# Searching crystals that contain molybdenum for a wanted Young's modulus

We look for a Young's modulus of 262.47 GPa, to within 10.00 GPa, among 13 crystals that contain molybdenum, calculating the candidates one by one with PET-OMat-S in UPET. The following table summarises what earlier calculations tell us about the formation energy of each candidate.

```
candidate       structure  formation energy (eV/atom)
NbMoCN               P3m1                      −0.398
Ni2IrMoSi4             Pm                      −0.397
NiMoSi       half-Heusler                       0.028
Ni6MoSi6           P6/mmm                      −0.450
ZrHfTi3MoN6            Cm                      −1.528
Al9CdFeMo           P-6m2                      −0.058
Li5MoAsPN            Pmmm                      −0.518
Nb3Co2Mo             Fmm2                      −0.112
TaNbMoSi6              P2                      −0.484
CrMoSb4                P2                       0.163
HfFe4Mo            P6_3mc                      −0.114
WMo3                 Cmme                      −0.001
CoCuAgMo            F-43m                       0.415
```

For crystals that contain molybdenum, earlier results suggest that the Young's modulus is mostly lower where the formation energy is higher. We let this guide the search. For the first candidate, Nb3Co2Mo, the calculation gives 176.02 GPa. Too low, so we move to a lower formation energy and try TaNbMoSi6 (−0.484 eV/atom). Its result is 321.80 GPa. A linear estimate from the last two results places the target near a formation energy of −0.333 eV/atom. The closest remaining candidate is Ni2IrMoSi4, at −0.397 eV/atom, which gives 170.30 GPa. To bring the result up, we choose Ni6MoSi6, whose formation energy is lower at −0.450 eV/atom. The calculation gives 262.49 GPa. This crystal meets the target of 262.47 GPa within the tolerance, which ends the search after four runs.